The aim was to find which of 9 aluminium vacancies had a defect formation energy of 6.37 eV, within 0.30 eV. The defect formation energy was calculated for one candidate at a time with PBEsol in the unnamed code. Before the search, the outward shift of the neighbours of each candidate was already known from earlier calculations:

| candidate | crystal structure | defect | mean outward shift of neighbours (Å) |
|---|---|---|---|
| GaAlN2 | P3m1 | Al vacancy (site 1 of 3), cell of 47 atoms | 0.229 |
| HfNbAlC | P-3m1 | Al vacancy, cell of 31 atoms | -0.011 |
| AlRh | CsCl type | Al vacancy, cell of 31 atoms | 0.014 |
| TaNbAl6 | Cmmm | Al vacancy (site 1 of 3), cell of 31 atoms | -0.028 |
| Al3In | I4/mmm | Al vacancy (site 1 of 2), cell of 35 atoms | -0.028 |
| Ga3AlN4 | P3m1 | Al vacancy, cell of 31 atoms | 0.231 |
| Na7Al3O8 | P-1 | Al vacancy (site 3 of 3), cell of 35 atoms | 0.329 |
| Al2H2SO3 | – | Al vacancy (4-fold site), sheet, cell of 31 atoms | 0.134 |
| Al2O3 | C2/m | Al vacancy (6-fold site), cell of 29 atoms | 0.205 |

Earlier results for aluminium vacancies showed that those with a larger outward shift of the neighbours mostly had a higher defect formation energy. This guided the choice of candidates.

The search began with the Al vacancy in Na7Al3O8, whose defect formation energy came out as 11.82 eV. The result was above the target, and the next candidate was chosen with a smaller outward shift of the neighbours. This was the Al vacancy in Al2H2SO3 (0.134 Å), which gave 6.45 eV. This crystal met the target of 6.37 eV and was therefore the one sought.